**Which biaxial strain in the (0001) plane gives Al2SbAs (R3m) the wanted mean nearest-neighbour distance**

To find the biaxial strain in the (0001) plane at which the mean nearest-neighbour distance of Al2SbAs (R3m) is 2.527 Å, within 0.001 Å, I ran a series of calculations with PBE+D3 in CP2K 2026.2. I should add that I can only run the calculations at -1.6, -0.8, 0, +0.8 and +1.6 % and at nothing in between.

The first setting was +1.6 %, with a result of 2.542 Å.
The value so far was too high, and since stretching a crystal usually moves its atoms apart, the next setting had to lie on the side that corrects this. I chose 0 %, which gave 2.527 Å.
Since this lies within the tolerance, the search was complete after two runs.